# A search among crystals of three elements for a given elastic constant C44: progress report

Which of the 10 crystals of three elements reaches an elastic constant C44 of 131.39 GPa, within 5.00 GPa? We answer this by calculating candidates one at a time with HSE06 in the unnamed plane-wave code.

For each candidate, the volume per atom is known from previous calculations, as listed below.

| candidate | volume per atom (Å³) |
|---|---|
| HfZn3Ga3 (R-3m) | 18.22 |
| NbAl5Ni4 (P4/mmm) | 12.68 |
| ZrHf3N4 (P4/mmm) | 11.63 |
| NbMoSi (P-62m) | 15.16 |
| Al4GaCo5 (P4/mmm) | 11.16 |
| TaNb2Mo3 (P4/mmm) | 16.46 |
| HfTaGe (I4/mmm) | 18.27 |
| TiAl5Cu (P4/mmm) | 15.80 |
| TiMo3N4 (P-3m1) | 9.68 |
| ZrCoGe2 (P4/nmm) | 15.84 |

Earlier results for crystals of three elements show that those with a larger volume per atom mostly have a lower elastic constant C44. We use this to guide the choice of candidates.

For the first candidate, Al4GaCo5, the result is 159.76 GPa. The target lies lower, so we went to a crystal with a larger volume per atom: NbAl5Ni4, at 12.68 Å³, which gives 123.54 GPa. The last two results define a straight line that reaches the target at a volume per atom of about 12.35 Å³. Among those left, ZrHf3N4 is closest (11.63 Å³), and its result is 131.00 GPa. This is within the tolerance, so this crystal is the one sought.